### Setting the in-plane stress of Ce2InCoAg (Pmc2_1) by biaxial strain in the (100) plane

The task is to determine the biaxial strain in the (100) plane that brings the in-plane stress of Ce2InCoAg (Pmc2_1) to −0.79 GPa within 0.20 GPa. All runs use PBE in VASP 6.6.1. Only the settings -2, -1, +1 and +2 % can be run.

Run 1 at −2 %: −1.66 GPa. Status: too low. Because more stretching needs more tensile stress, the search moves to −1 %, which yields −0.81 GPa. The target of −0.79 GPa is met within tolerance, and the search stops here.